# Worked exercise: setting the mean nearest-neighbour distance of NiCu (R-3m) through the thickness of a film with (11-20) faces

Task: find the thickness of a film with (11-20) faces that gave NiCu (R-3m) a mean nearest-neighbour distance of 2.3964 Å, to within 0.0007 Å. The calculations were done with PBEsol in VASP. Calculations were limited to the settings 4.9, 6.2, 7.4 and 8.6 Å.

We began at 4.9 Å and obtained 2.3930 Å. With the first run at the end of the available range and its result too low, every remaining candidate lay on one side. We took 7.4 Å next and obtained 2.3964 Å. This fell within the tolerance, so the search was complete after two runs.